Problem: determine the biaxial strain in the (001) plane that gives TiSiC2 (Cm) a mean nearest-neighbour distance of 1.925 Å ± 0.001 Å. Method: PBE, as run in the unnamed plane-wave code. Runs can be carried out at -1.6, -0.8, 0, +0.8 and +1.6 %, and at no other setting.

Starting at 0 %, the calculation gives 1.931 Å.

Result so far: too high. Physical basis for the next step: stretching a crystal usually moves its atoms apart. Next setting: -1.6 %, giving 1.918 Å.

A straight line through the last two points puts the target near -0.74 %. We run at -0.8 %, the nearest available setting, and obtain 1.925 Å.

Since this value is within the tolerance, no further run is needed. In total, the search took three runs.

The table below lists all runs described above, in the order in which they were made.

| strain (%) | mean nearest-neighbour distance (Å) |
|---|---|
| 0 | 1.931 |
| -1.6 | 1.918 |
| -0.8 | 1.925 |